The aim is to find the biaxial strain in the (001) plane at which TiGa (P4/mmm) has a strain normal to the plane of -1.9 %, within 0.2 %. The runs were made with PET-MAD-S 1.6 in UPET. Calculations can be run only at the settings -2.4, -1.2, +1.2 and +2.4 %, so the answer has to be taken from among these values.

Starting at -1.2 %, the calculation gives 0.9 %. Here the value is too high, and a crystal that is stretched in a plane usually gets thinner across it. This points to +1.2 % as the next setting, which yields -1.0 %. Following a straight line through the last two runs, the target lies near +2.3 %. The next run uses +2.4 %, the nearest setting, and gives -1.9 %. This meets the target of -1.9 % within the tolerance, and no further runs are needed.